### Matching a wanted lattice parameter a for MgAl2C2 (P-3m1) by adjusting the pressure

Question: at which pressure does the lattice parameter a of MgAl2C2 (P-3m1) reach 3.370 Å, within 0.003 Å? We answer it with calculations using PBE in CP2K. The available settings are 0, 2, 4 and 8 GPa. There are no runs at any other setting.

First run, at 4 GPa: 3.356 Å.
The value so far is too low. Since pressure usually shortens the lattice parameters, the next setting to try is 2 GPa, on the side that this points to. It gives 3.369 Å.
That is close enough to 3.370 Å, within the tolerance, so the search ends after two runs.